The goal is the pressure at which TaNbN2 (P-6m2) has a volume per atom of 10.446 Å³, to within 0.020 Å³. Each run uses vdW-DF-C09 in SIESTA. Runs are possible only at 0, 3, 6 and 12 GPa.

The first setting tried is 0 GPa. It yields 10.542 Å³. So far the result is too high. We know that pressure lowers the volume per atom. That points to 3 GPa, which gives 10.455 Å³. This is within the tolerance. The search ends.